Which of 9 crystals that contain nitrogen has a Debye temperature of 943.25 K (tolerance 10.00 K)? Candidates are evaluated sequentially with LDA in SIESTA 5.4.2. The following table lists the known mean atomic mass of each candidate.

| candidate | mean atomic mass (u) |
|---|---|
| B2PN (Cm) | 17 |
| B2PN (P3m1) | 17 |
| Sc2GaN3 (P-3m1) | 34 |
| VN (rock salt) | 32 |
| Sc3AlN (Pm-3m) | 35 |
| MoN (WC type) | 55 |
| VWN2 (P-3m1) | 66 |
| Pt2NCl (P-4m2) | 110 |
| Sc3InN4 (Pm-3m) | 38 |

Candidates are ordered using a trend found earlier for crystals that contain nitrogen, in which a higher mean atomic mass mostly goes with a lower Debye temperature.

Starting with VN, the Debye temperature is 870.55 K. The last value lies below the target. Moving to a lower mean atomic mass, B2PN (Cm) (17 u) is calculated, and 942.41 K is obtained. This crystal meets the criterion. The search ends after two runs.